### Tuning the change in volume per atom of Ga4As3P (P3m1) by pressure

Target: a change in volume per atom of -4.1 % for Ga4As3P (P3m1), within 0.3 %. Setting varied: pressure. Method: PW91 in GPAW 26.7.0. Values are available at 1.5, 3, 4.5 and 6 GPa. Other settings have no entries.

First run: at 4.5 GPa, -5.7 %. This is too low. One run does not show which way to go, so a second run is made at 3 GPa. It gives -4.0 %. This is close enough to -4.1 %. The search is complete. The runs can be interpolated. This puts exactly -4.1 % at about 3.09 GPa.